# The band gap of Cs6Br4O (R-3c) as the biaxial strain in the (0001) plane is varied

Our question concerns Cs6Br4O (R-3c): what biaxial strain in the (0001) plane brings its band gap to 2.924 eV, give or take 0.005 eV? To find out, we run HSE06+D3(BJ) calculations in VASP. All calculations start from structures that were relaxed with PBE in a previous step. You are limited to the settings -1.6, -0.8, 0, +0.8 and +1.6 %, and no runs can be made at values in between.

Our first run is at 0 %, and it comes out at 2.898 eV.
The value lies below the target. Since one run does not show the direction, we try +1.6 % next, which gives 2.846 eV.
The linear estimate based on the last two runs is about −0.80 %. Since −0.8 % is the nearest setting we have, we run there and find 2.925 eV.
That is close enough to the target of 2.924 eV, and the search stops after three runs.